Which of 14 films with (010) faces had an electron affinity of 2.2 eV, within 0.1 eV? The electron affinity was calculated for one candidate at a time with PBE in VASP.

For each candidate, the band gap was known from previous calculations. These values are collected in the following table.

| candidate | crystal structure | film | band gap (eV) |
|---|---|---|---|
| MgZnCd2Te4(010) | Cm | 6.9 Å | 1.7 |
| Zn2Cd2Hg2Te3S3(010) | – | 9 Å, S at the surface | 0.6 |
| In3AsP2(010) | Imm2 | 12.8 Å | 0.7 |
| Sc5InN6(010) | Cmmm | 20.5 Å | 0.4 |
| Al4AsP3(010) | Cm | 9.8 Å | 1.0 |
| Mg3Zn2O5(010) | Immm | 4.3 Å | 2.2 |
| Ca2HF3(010) | – | 8 Å, H at the surface | 3.2 |
| ZrO2(010) | – | 8 Å, Zr at the surface | 2.0 |
| Al3GaAs3P(010) | Cm | 4.0 Å | 1.9 |
| ZnAs(010) | Pbca | 3.7 Å | 1.1 |
| Al2GaAsP2(010) | Imm2 | 11.8 Å | 1.1 |
| YTaPb2O6(010) | Amm2 | 6.2 Å | 3.3 |
| AlGaSbAs(010) | Cm | 6.3 Å | 0.7 |
| Ga5SbAs4(010) | Cm | 6.2 Å | 0.3 |

Among films with (010) faces, a larger band gap had mostly gone together with a smaller electron affinity in earlier results. The search made use of this.

The search began with Ga5SbAs4(010), which gave 4.6 eV.

Too high, and the search moved to a larger band gap, choosing Mg3Zn2O5(010) (2.2 eV), which gave 3.0 eV.

A straight line through the last two results put the target at a band gap of about 3.2 eV. Of the remaining candidates, Ca2HF3(010) came nearest, with 3.2 eV, and it gave 2.2 eV.

This settled it: Ca2HF3(010) reached 2.2 eV, meeting the target of 2.2 eV after three runs.